### Identification of a crystal with a specified elastic constant C33 among crystals that contain aluminium

An elastic constant C33 of 352 GPa, within 10 GPa, is to be found among 9 crystals that contain aluminium. Calculations with PBEsol in VASP 6.6.1 are carried out for one candidate at a time. Earlier calculations provide the mean nearest-neighbour distance for every candidate. These values are collected in the following table.

| candidate | structure | mean nearest-neighbour distance (Å) |
|---|---|---|
| Al2GaInN4 | P4/mmm | 2.0390 |
| AlGaHgO4 | R3m | 1.9572 |
| Al2GaBN4 | I-4 | 1.7256 |
| AlGa3Ag4O8 | R-3m | 1.9848 |
| AlIn3Sb4 | P-4m2 | 2.7688 |
| AlGa4As5 | I-4 | 2.4536 |
| Al3Ni2Rh | P4/mmm | 2.5019 |
| AlInO3 | R3c | 1.9349 |
| Al3BiO6 | R3 | 1.9258 |

Earlier results for crystals that contain aluminium show that those with a larger mean nearest-neighbour distance mostly have a lower elastic constant C33. This is used to guide the choice of candidates.

A value of 452 GPa results for AlGa3Ag4O8, the first candidate. The value is too high. The next candidate is therefore AlGa4As5, whose mean nearest-neighbour distance is larger, at 2.4536 Å, and for which 109 GPa is obtained. A linear estimate from the last two results puts the target at a mean nearest-neighbour distance of about 2.1215 Å. The closest remaining candidate is Al2GaInN4 (2.0390 Å), for which 348 GPa is obtained. This crystal is therefore the one that was sought, and the search ends.